# A crystal with the wanted maximum zone-centre phonon frequency without LO shift among crystals with the wurtzite structure

Among 9 crystals with the wurtzite structure, I look for one with a maximum zone-centre phonon frequency without LO shift of 449.93 cm⁻¹, within 10.00 cm⁻¹, calculating one candidate at a time with PET-OMat-S in UPET 0.3.1.

Here is the mean nearest-neighbour distance for each candidate, as known from earlier calculations.

```json
[
  {"candidate": "CdO", "mean nearest-neighbour distance (Å)": 2.228},
  {"candidate": "CuO", "mean nearest-neighbour distance (Å)": 1.949},
  {"candidate": "CdSe", "mean nearest-neighbour distance (Å)": 2.687},
  {"candidate": "GeSn", "mean nearest-neighbour distance (Å)": 2.690},
  {"candidate": "MgS", "mean nearest-neighbour distance (Å)": 2.465},
  {"candidate": "InAs", "mean nearest-neighbour distance (Å)": 2.680},
  {"candidate": "LiBr", "mean nearest-neighbour distance (Å)": 2.550},
  {"candidate": "AlN", "mean nearest-neighbour distance (Å)": 1.902},
  {"candidate": "CdTe", "mean nearest-neighbour distance (Å)": 2.869}
]
```

The choice follows a trend from earlier results for crystals with the wurtzite structure: a larger mean nearest-neighbour distance mostly comes with a lower maximum zone-centre phonon frequency without LO shift.

The first candidate is GeSn, with a maximum zone-centre phonon frequency without LO shift of 219.95 cm⁻¹.

The result falls short, so a crystal with a smaller mean nearest-neighbour distance comes next. For CdO (2.228 Å) I get 428.00 cm⁻¹.

Too low, so I move to a smaller mean nearest-neighbour distance. CuO has 1.949 Å and comes out at 455.99 cm⁻¹.

It falls within the tolerance, so this crystal is the one, found after three runs.